### Target formation energy among crystals of space group C2

Which of 11 crystals of space group C2 has a formation energy of -0.792 eV/atom, within 0.020 eV/atom? Candidates are calculated one at a time with PBE in VASP.

From earlier calculations, the candidates have the following values of mean nearest-neighbour distance:

<table>
<tr><th>candidate</th><th>mean nearest-neighbour distance (Å)</th></tr>
<tr><td>Hf2Nb4C5</td><td>2.17</td></tr>
<tr><td>Rb3KPd6Te8</td><td>2.93</td></tr>
<tr><td>Ge3SeS5</td><td>2.26</td></tr>
<tr><td>Zr6HfGeO16</td><td>2.00</td></tr>
<tr><td>Cd4CuAuSn4</td><td>2.77</td></tr>
<tr><td>AlGaIn2Te2S2</td><td>2.61</td></tr>
<tr><td>Si2SnS6</td><td>2.18</td></tr>
<tr><td>ZnAg2SiSe4</td><td>2.40</td></tr>
<tr><td>InTlCu2Se2S2</td><td>2.42</td></tr>
<tr><td>K2FeCoSe4</td><td>2.60</td></tr>
<tr><td>GaInAsP</td><td>2.48</td></tr>
</table>

In earlier results on crystals of space group C2, mean nearest-neighbour distances and formation energies mostly rise together, a larger mean nearest-neighbour distance going with a higher formation energy. The search relies on this.

1. The first candidate is AlGaIn2Te2S2, with a formation energy of -0.281 eV/atom.
2. Next, with a smaller mean nearest-neighbour distance: InTlCu2Se2S2 (2.42 Å), giving -0.342 eV/atom.
3. To lower the result, Ge3SeS5 is tried, with a smaller mean nearest-neighbour distance of 2.26 Å. It gives -0.320 eV/atom.
4. Ge3SeS5 runs against the heuristic: its result lies further from the target. Other factors than mean nearest-neighbour distance matter, so the search continues. To lower the result, Hf2Nb4C5 is tried, with a smaller mean nearest-neighbour distance of 2.17 Å. It gives -0.800 eV/atom.

With this crystal the target -0.792 eV/atom is met, and the search ends after four runs.